The question here is simple: which share of Al replaced by Sc gives AlN (zinc blende) a Young's modulus of 178 GPa, to within 10 GPa? We answer it step by step with r2SCAN calculations in the unnamed code. You cannot pick any setting you like, though. A run can be carried out at 0, 25, 50, 75 and 100 % only.

Starting at 100 %, we obtain 130 GPa. As the first run was made at an end of the range and fell short, there is just one direction left to explore. Trying 75 % gives 146 GPa. A linear estimate from the last two runs points to about 25 %. The nearest setting we can use is 25 %, and it gives 231 GPa. The last two runs define a straight line, which crosses the target near 56 %. The closest setting on offer is 50 %. It gives 173 GPa. The result is close enough to the target value of 178 GPa, so no further runs are needed.